**A target volume per atom among crystals that contain gallium**

The question: which of 11 crystals that contain gallium has a volume per atom of 10.522 Å³, within 0.500 Å³? The volume per atom is calculated with SevenNet-0 in SevenNet 0.13.0, for one candidate at a time.

The mean atomic mass is already known for every candidate. It is listed below.

| candidate | structure | mean atomic mass (u) |
|---|---|---|
| GaBiO3 | R-3c | 65.34 |
| AlGa2BiO6 | Cm | 47.14 |
| ScAlGaInSe6 | R3 | 73.03 |
| LiGaSeS | I2_12_12_1 | 46.92 |
| Al2Ga3BN6 | Cm | 29.83 |
| ScGa3O6 | R3 | 35.01 |
| AlGa2As3 | C222_1 | 65.20 |
| AlGa3In2N6 | P1 | 45.82 |
| GaAs | zinc blende | 72.32 |
| Cr3GaN | Pm-3m | 47.94 |
| Ga6PN5 | Cm | 43.28 |

Earlier results for crystals that contain gallium show a pattern. Those with a higher mean atomic mass mostly have a larger volume per atom. This guides our choice.

We begin with AlGa2BiO6. It gives 12.380 Å³. That is too high. So we pick a crystal with a lower mean atomic mass: Ga6PN5, whose mean atomic mass is 43.28 u. It gives 13.172 Å³. The result for Ga6PN5 moved away from the target, against the rule of thumb. So the mean atomic mass is not all that counts. We carry on. A lower mean atomic mass should bring the value down. So we try ScGa3O6, at 35.01 u. The result is 10.527 Å³. That matches 10.522 Å³. The search ends after three runs.